# Searching over the biaxial strain in the (001) plane for a wanted mean nearest-neighbour distance in Na2S (antifluorite)

The target for Na2S (antifluorite) is a mean nearest-neighbour distance of 2.8408 Å, within 0.0030 Å. The setting to find is the biaxial strain in the (001) plane, and PBEsol calculations in Quantum ESPRESSO are used for it. Only a fixed set of settings can be run here: -2, -1, 0, +1 and +2 %.

The search begins at 0 %, with a result of 2.8132 Å.
The value so far is too low. Since stretching a crystal usually moves its atoms apart, the next setting to try is +1 %. It gives 2.8265 Å.
Drawing a straight line through the last two results gives roughly +2.1 %. The nearest setting we can use is +2 %, and it gives 2.8402 Å.
That matches 2.8408 Å within the tolerance, so no more runs are needed.